Target: a bulk modulus of 34.7 GPa, within 2.0 GPa, among 11 crystals that contain tin. Candidates are computed in turn with LDA in CP2K. Each candidate's formation energy, taken from earlier calculations:

| candidate | formation energy (eV/atom) |
|---|---|
| SiGeSn2 (P-4m2) | 0.0954 |
| SnPb2SeS2 (I4/mmm) | -0.5371 |
| GeSnTe4 (P-3m1) | -0.0468 |
| Ni3Sn2Bi2 (Cm) | -0.0142 |
| HgSnTeSe (Pm) | -0.2110 |
| Si3Sn2C (P3m1) | 0.4031 |
| SnPb3Te3Se (P4/mmm) | -0.3588 |
| ZrSnSe2S2 (Pm) | -0.9262 |
| ZrSnSe2S2 (P2/m) | -0.9391 |
| GeSnSe2 (P4/mmm) | -0.2626 |
| RbKSn2O3 (R-3m) | -1.5522 |

For crystals that contain tin, earlier results suggest that the bulk modulus is mostly higher where the formation energy is higher, so the choice follows the formation energy.

The search starts with GeSnSe2, which gives 63.4 GPa. The result is too high. Next comes ZrSnSe2S2 (P2/m), whose formation energy is lower (-0.9391 eV/atom). It gives 40.9 GPa. To come down, the next choice is RbKSn2O3, whose formation energy of -1.5522 eV/atom is lower. It gives 36.7 GPa. That matches the target of 34.7 GPa, so this is the crystal sought, found after three runs.